I looked for a crystal among 10 crystals of three elements with a transverse speed of sound of 3.7 km/s, give or take 0.1 km/s. Each candidate was calculated in turn with PET-OMat-S in UPET. Known mean atomic mass of the candidates:

<table>
<tr><th>candidate</th><th>mean atomic mass (u)</th></tr>
<tr><td>Ta3W2C5 (R-3m)</td><td>97</td></tr>
<tr><td>ZrSnS4 (P-4m2)</td><td>56</td></tr>
<tr><td>In2SeN (R-3m)</td><td>81</td></tr>
<tr><td>Co2Ni4P3 (Amm2)</td><td>50</td></tr>
<tr><td>In2MoO6 (P-31m)</td><td>47</td></tr>
<tr><td>Zn2TeSe (P3m1)</td><td>84</td></tr>
<tr><td>SiGe2Sn (P-4m2)</td><td>73</td></tr>
<tr><td>YNiBi (half-Heusler)</td><td>119</td></tr>
<tr><td>AlNiCu3 (R3m)</td><td>55</td></tr>
<tr><td>ScAl5N6 (P-4m2)</td><td>22</td></tr>
</table>

Earlier results for crystals of three elements show that those with a higher mean atomic mass mostly have a lower transverse speed of sound. I used this to guide the choice.

First candidate: In2SeN, with 2.3 km/s. Too low. I moved to In2MoO6, whose mean atomic mass is lower at 47 u, and got 3.7 km/s. This crystal fits the target within the tolerance, and I stopped the search after two runs.